**Search over strain along [0001] under uniaxial stress for a wanted volume per atom of MgZnO2 (P3m1)**

Here the strain along [0001] under uniaxial stress is varied until the calculated volume per atom of MgZnO2 (P3m1) lies within 0.01 Å³ of 11.80 Å³. All runs use rigid-ion Morse in LAMMPS 22 Jul 2025. Runs are possible only at the following settings: -3, -2, -1 and 0 %.

The initial run is made at -2 % and returns 11.77 Å³.

The latest result is too low. The next setting is taken from the side indicated by the fact that stretching a crystal usually gives it more volume, so the search proceeds to 0 %, where the value is 11.84 Å³.

A linear estimate based on the last two runs gives about -1.1 %, and the run at the nearest available setting, -1 %, results in 11.81 Å³.

With this, the target of 11.80 Å³ is met within the tolerance, and no further runs are needed.